Which strain along [100] under uniaxial stress brings In6TeSe2S3 (Cm) to the desired band gap

For In6TeSe2S3 (Cm), the aim was to find the strain along [100] under uniaxial stress at which the band gap reaches 0.58 eV, to within 0.01 eV. The calculations were made with PBE+D3(BJ) in VASP. As it stands, we can compute results at -3.6, -2.4, -1.2 and 0 % and at no other settings.

The starting point was −2.4 %, where the result was 0.53 eV. The result is too low, but a single run cannot indicate the direction. A second run at 0 % gave 0.39 eV. The last two runs, joined by a straight line, suggest about −3.3 %. At −3.6 %, the nearest setting available, the result was 0.59 eV. As this is within the tolerance, no further runs were needed. The search took three runs in total.